## W (bcc): setting the volume per atom by biaxial strain in the plane normal to [111]

We want to know at what biaxial strain in the plane normal to [111] the volume per atom of W (bcc) comes to 15.55 Å³, give or take 0.01 Å³. To find out, we run PBEsol in the unnamed plane-wave code. Calculations are limited to this set: -1.25, -0.83, -0.42 and 0 %.

The first setting is 0 %, which gives 15.69 Å³.

We know that stretching a crystal usually gives it more volume. With the current value too high, that points towards -0.83 %, and the run there gives 15.55 Å³. This is within the tolerance of the target, so the search stops here.